Here the question is which of 10 point defects in crystals that contain tellurium reaches a maximum gap near the Fermi level of 0.76 eV, within 0.06 eV. We answer it by calculating one candidate after another with r2SCAN in GPAW.

Earlier calculations supply the distance to the site's neighbours for all candidates, and the table below lists them.

| candidate | crystal structure | defect | mean distance to neighbours (Å) |
|---|---|---|---|
| BaTe2 | I4/mcm | 12.5% Cs | 3.770 |
| CdPbTeSe | R3m | 25% Cl | 3.099 |
| MgCd2Te2Se | P3m1 | Bi-doped, cell of 24 atoms | 2.839 |
| GeTe | R3m | V-doped, cell of 32 atoms | 2.934 |
| GaAgTe2 | I-42d | 25% Hg | 2.807 |
| ZnTe | P6_422 | 8.33% As | 2.439 |
| Be4Te3Se | P-43m | Bi-doped, cell of 32 atoms | 2.483 |
| HfCu2Te3 | C2/m | Ag-doped, cell of 24 atoms | 2.860 |
| Zn2TeS | P3m1 | 25% Al | 2.684 |
| Zn4TeSe3 | P-43m | P-doped, cell of 32 atoms | 2.293 |

Earlier results indicate that, within point defects in crystals that contain tellurium, the maximum gap near the Fermi level is mostly smaller where the distance to the site's neighbours is larger. This trend guides the selection.

We begin with V-doped GeTe and obtain 0.57 eV.

The value lies below the target, and GaAgTe2 with 25% Hg, with a smaller distance to the site's neighbours of 2.807 Å, comes next. The calculation yields 0.57 eV.

Since the value is too low, the search moves to Zn2TeS with 25% Al, whose distance to the site's neighbours is smaller at 2.684 Å. Its result is 0.73 eV.

The search therefore ends with this crystal, after three runs.